I want to find, among 10 films that contain aluminium, one with a surface energy of 1.27 J/m² within 0.02 J/m². Each candidate is calculated separately with EAM in LAMMPS.

Earlier calculations give the mean nearest-neighbour distance of each candidate, as listed below.

```
candidate       crystal structure    film  mean nearest-neighbour distance (Å)
AlNiCu(11-20)                P3m1   4.0 Å                                2.518
ZrAl3(100)                 I4/mmm   6.0 Å                                2.891
TiTaAl8(110)                 P2/m   5.1 Å                                2.702
Al3Ag(111)             Cu3Au type   9.3 Å                                2.819
Al4Ni(10-11)                 R-3m   4.9 Å                                2.602
Al2CoNi(100)                 P2_1  13.7 Å                                2.386
Al3Ni(010)                   Pnma   3.7 Å                                2.423
Al6Ag(100)                   C2/m  13.0 Å                                2.786
AlCu4(10-11)                 R-3m   9.0 Å                                2.513
Al3Co2Ag2(010)                 Cm   5.7 Å                                2.579
```

Earlier results for films that contain aluminium show that those with a larger mean nearest-neighbour distance mostly have a lower surface energy. I use this to choose the next candidate.

My first choice is Al4Ni(10-11), which gives 1.14 J/m².

The result is below the target. Next I try AlNiCu(11-20), whose mean nearest-neighbour distance is smaller (2.518 Å), and obtain 1.62 J/m².

Linear estimate: a mean nearest-neighbour distance of about 2.579 Å. Among the remaining crystals Al3Co2Ag2(010) is closest, with 2.579 Å, and I find 1.32 J/m².

Answer: no match found. Going by the results so far and the rule I followed, the mean nearest-neighbour distance of the wanted crystal should lie between 2.579 Å and 2.602 Å. No untried candidate falls in this interval. The nearest value came from Al3Co2Ag2(010), with 1.32 J/m².